The question is which of 13 crystals that contain zinc reaches a formation energy of -0.703 eV/atom, to within 0.090 eV/atom. Each candidate is calculated separately with r2SCAN, using GPAW.

The following table shows each candidate with its known mean atomic mass.

| candidate | mean atomic mass (u) |
|---|---|
| ZnCdO2 (P3m1) | 52.45 |
| ZnAg2GeH8 (P3m1) | 30.15 |
| ZnHg2SeS2 (P3m1) | 101.61 |
| ZnF2 (rutile) | 34.46 |
| MgZnCd2Se4 (Cm) | 78.80 |
| Mg3ZnO4 (Cmmm) | 25.29 |
| Zn5HgSe6 (Pm) | 83.44 |
| MgZn7O8 (Cm) | 38.12 |
| ZnPbTeS (R3m) | 108.06 |
| Zn3CdO4 (Cm) | 46.57 |
| Zn12Te10SeS (P1) | 90.48 |
| ZrZn3 (I4/mmm) | 71.84 |
| ZnTe (zinc blende) | 96.49 |

To decide which candidate to try, we use what is known about crystals that contain zinc. Earlier results show that those with a higher mean atomic mass mostly have a higher formation energy.

The first calculation is for ZnHg2SeS2 and gives -0.438 eV/atom.

The value exceeds the target, so a crystal with a lower mean atomic mass comes next. For Zn12Te10SeS, with 90.48 u, the result is -0.616 eV/atom.

This matches the target of -0.703 eV/atom within the tolerance, so this crystal is the one we are looking for.